We search 12 crystals of four elements for one whose elastic constant C12 equals 78.81 GPa within 8.00 GPa. Each candidate requires a calculation with PET-OMat-S, carried out in UPET.

The volume per atom of each candidate is known from earlier calculations and is listed in the following table.

| candidate | volume per atom (Å³) |
|---|---|
| Mn2InNi4Sb (R-3m) | 13.804 |
| LaEuTi2O6 (P4/mmm) | 12.325 |
| MnPbPF (P4/nmm) | 17.341 |
| Mg5TeSeS3 (R3m) | 25.895 |
| MgMnC2O6 (R-3) | 10.194 |
| Al5Sb3AsP (R3m) | 26.862 |
| NaScInHg (P4/nmm) | 23.278 |
| Ga2InAsP2 (I-4m2) | 23.643 |
| RbTiPBr2 (P-6m2) | 30.389 |
| Cr3Al2WC2 (P3m1) | 11.798 |
| MgGa2AgGe2 (P3m1) | 19.748 |
| Co5Ni3SiGe3 (P3m1) | 11.522 |

Earlier results for crystals of four elements show that those with a larger volume per atom mostly have a lower elastic constant C12. This guides the choice of the next candidate. The first candidate is RbTiPBr2, and its elastic constant C12 comes out as 41.07 GPa. The value is below the target, which points to a smaller volume per atom. Accordingly, Al5Sb3AsP (volume per atom 26.862 Å³) is calculated and gives 34.80 GPa. The calculation for Al5Sb3AsP does not follow the rule of thumb, since it moved away from the target. The volume per atom alone is therefore not decisive, and the search continues. Since the value lies below the target, Ga2InAsP2 follows, with its smaller volume per atom of 23.643 Å³. It yields 25.03 GPa. This departs from the rule of thumb: Ga2InAsP2 lies further from the target. The volume per atom is thus not the only factor, and the search proceeds. Since the value lies below the target, MgGa2AgGe2 follows, with its smaller volume per atom of 19.748 Å³. It yields 85.86 GPa. The result falls within the tolerance, and the search among the crystals stops here after four runs.